To find a crystal with an effective hole mass of 0.525 mₑ within 0.070 mₑ among 14 crystals of four elements, candidates are calculated one after another with PBEsol in SIESTA. The calculations rest on structures relaxed earlier with r2SCAN. Values of the band gap, known from earlier calculations, are given for each candidate in the table below.

```json
[
  {"candidate": "Sc2GaIn3N6 (Cm)", "band gap (eV)": 1.3},
  {"candidate": "ScNbSi2O8 (I-4m2)", "band gap (eV)": 2.8},
  {"candidate": "ScAlGa2O6 (P-6m2)", "band gap (eV)": 2.6},
  {"candidate": "Mg4ZnCd2O7 (Cm)", "band gap (eV)": 1.2},
  {"candidate": "Cd12TeSe2S9 (P31m)", "band gap (eV)": 0.5},
  {"candidate": "ZrSiGe2O6 (Pmm2)", "band gap (eV)": 1.6},
  {"candidate": "Ca8Bi3AsO2 (Amm2)", "band gap (eV)": 1.0},
  {"candidate": "MgZn7Se2S6 (P3m1)", "band gap (eV)": 1.7},
  {"candidate": "MgTaNbO6 (P-42_1m)", "band gap (eV)": 2.3},
  {"candidate": "Al2Ga6AsP7 (P3m1)", "band gap (eV)": 1.2},
  {"candidate": "Si3Ge2SnN8 (Pm)", "band gap (eV)": 2.6},
  {"candidate": "Sc2AlIn3N6 (C2/m)", "band gap (eV)": 1.6},
  {"candidate": "ZrHf2SnS8 (I-42m)", "band gap (eV)": 0.9},
  {"candidate": "AlGa3B2N6 (Cm)", "band gap (eV)": 2.9}
]
```

Among crystals of four elements, a larger band gap mostly goes with a larger effective hole mass, according to earlier results. The search uses this trend to pick the next candidate.

1. Calculation starts with Mg4ZnCd2O7, whose effective hole mass comes out at 1.281 mₑ.
2. The next candidate, Cd12TeSe2S9, has a smaller band gap of 0.5 eV, chosen because the last result was too high. Its result is 0.283 mₑ.
3. A straight line through the last two results puts the target at a band gap of about 0.7 eV. Of the remaining candidates, ZrHf2SnS8 comes nearest with 0.9 eV and gives 0.573 mₑ.

This crystal is the one sought, which ends the search after three runs.